Which of 9 crystals that contain lead has a minimum direct gap of 2.364 eV, within 0.050 eV? The minimum direct gap is calculated for one candidate at a time with PBE+U in Quantum ESPRESSO. The geometries come from an earlier relaxation with PBE.

Already available for all candidates is the mean atomic mass, listed here:

| candidate | mean atomic mass (u) |
|---|---|
| HfPbO3 (cubic perovskite) | 86.74 |
| TiSnPb2O6 (P4mm) | 67.70 |
| TiSnPb2O6 (P4/mmm) | 67.70 |
| Cu2PbO2 (C2/c) | 73.26 |
| SnPbO3 (cubic perovskite) | 74.78 |
| CuPbOF (P4/nmm) | 76.44 |
| TiSnPb2O6 (R3m) | 67.70 |
| SrTi2PbO6 (Pmm2) | 48.65 |
| PbTiO3 (cubic perovskite) | 60.61 |

Among crystals that contain lead, a higher mean atomic mass has mostly gone with a smaller minimum direct gap in earlier results, and the search uses this as a guide.

The search starts with TiSnPb2O6 (P4mm), whose minimum direct gap comes out as 2.074 eV. Too low, so PbTiO3 is tried next, with a lower mean atomic mass of 60.61 u. Its result is 2.137 eV. Since the value is too low, the search turns to a lower mean atomic mass, choosing SrTi2PbO6 (Pmm2) (48.65 u). It gives 3.389 eV. The search ended without a match. Judging by the results so far and the rule that guided the search, the wanted crystal should have a mean atomic mass between 48.65 u and 60.61 u, but none of the untried candidates falls in that range. The closest result was that of PbTiO3, at 2.137 eV.